Pressure needed for a given volume per atom in CoSi2 (fluorite)

Runs with PET-OMAD-S in UPET are used to find the pressure at which CoSi2 (fluorite) reaches a volume per atom of 12.360 Å³. A deviation of up to 0.020 Å³ is accepted. We can run at 0, 1.5, 3 and 4.5 GPa. No other settings are possible.

We start at 1.5 GPa. The result is 12.406 Å³. So far the result is too high. Since pressure lowers the volume per atom, the next run uses 3 GPa. The result is 12.315 Å³. The search ends without a match. Settings 1.5 GPa and 3 GPa are neighbours, and 12.360 Å³ falls between their results. Neither lies within the tolerance. Closest is 3 GPa, which gives 12.315 Å³. Interpolating between the two results gives about 2.3 GPa.